**Identifying a candidate with the required minimum direct gap among crystals that contain tin**

Using VASP 6.6.1 with r2SCAN, the minimum direct gap is calculated for candidates from 12 crystals that contain tin, one at a time, until one reaches 0.4 eV within 0.1 eV.

The candidates and their formation energy, as obtained in earlier calculations, are tabulated below.

```json
[
  {"candidate": "LaTaSn2O6 (R-3)", "formation energy (eV/atom)": -2.505},
  {"candidate": "NaSnN (P6_3mc)", "formation energy (eV/atom)": -0.212},
  {"candidate": "GeSn3O8 (Pmmm)", "formation energy (eV/atom)": -1.837},
  {"candidate": "HfSnO4 (R-3m)", "formation energy (eV/atom)": -2.725},
  {"candidate": "Si3SnO8 (P3)", "formation energy (eV/atom)": -2.627},
  {"candidate": "Sr2SnPbO6 (I4/m)", "formation energy (eV/atom)": -2.214},
  {"candidate": "Cu2WSnO6 (R-3)", "formation energy (eV/atom)": -1.536},
  {"candidate": "Si3Sn (Pmn2_1)", "formation energy (eV/atom)": 0.108},
  {"candidate": "Ge3Sn3N8 (P-6)", "formation energy (eV/atom)": 0.033},
  {"candidate": "SnPbO3 (I4/mcm)", "formation energy (eV/atom)": -1.606},
  {"candidate": "HfSn3S8 (R-3m)", "formation energy (eV/atom)": -0.783},
  {"candidate": "TiSnS4 (P-4m2)", "formation energy (eV/atom)": -0.966}
]
```

Previous results show a tendency, within crystals that contain tin, for a higher formation energy to go with a smaller minimum direct gap. This informs the order in which candidates are examined.

1. The search starts with LaTaSn2O6, which gives 3.0 eV.
2. With the value above the target, a candidate with a higher formation energy is needed, and NaSnN (-0.212 eV/atom) gives 1.8 eV.
3. This is too high, so a crystal with a higher formation energy comes next: Si3Sn, whose formation energy is 0.108 eV/atom. It gives 0.5 eV.

This is the crystal that was sought, and the search ends here.